Calculations with vdW-DF-C09 in SIESTA are carried out at several values of the biaxial strain in the (0001) plane until the density of Al2PN (R3m) lies within 0.005 g/cm³ of 2.719 g/cm³. Only the settings -2.4, -1.6, -0.8 and 0 % may be used for the runs.

Starting at −1.6 %, one obtains 2.751 g/cm³. The last value was too high, and stretching a crystal usually lowers its density. Accordingly, −0.8 % is tried next and yields 2.717 g/cm³.

That result lies within the tolerance, and the search is complete. Exactly 2.719 g/cm³ would correspond, on interpolation between the runs, to about −0.847 %.